### A target volume per atom among crystals of space group Cm

Using r2SCAN in the unnamed code, we calculate the volume per atom of 14 crystals of space group Cm one at a time until one comes to 24.53 Å³, within 0.60 Å³. As a guide, the following table lists the mean atomic mass of each candidate, which is known beforehand.

```
candidate      mean atomic mass (u)
La2SiGeO7                     44.59
ScZnCuSe3                     68.47
Y2ScInN4                      49.20
TiW2CN2                       75.93
Al3Ga5As4P4                   53.32
TiNb2VO8                      34.38
AlGa3Te2S4                    61.96
Cu2HgSiTeSeS2                 78.31
Ca5MgSe6                      58.21
B4AsP3                        26.39
BaSrTi2O6                     41.67
SiGe9Sn2                      76.60
AlInTlAs3                     95.16
Si2Ge3Pb                      80.21
```

Earlier results for crystals of space group Cm show that those with a higher mean atomic mass mostly have a larger volume per atom. This guides the choice of the next candidate.

For the first candidate, TiW2CN2, the calculation gives 10.03 Å³.

Since this falls short, we choose a candidate with a higher mean atomic mass, namely Si2Ge3Pb (80.21 u). Its result is 24.32 Å³.

For Si2Ge3Pb we obtain 24.32 Å³, close enough to 24.53 Å³, and the search ends after two runs.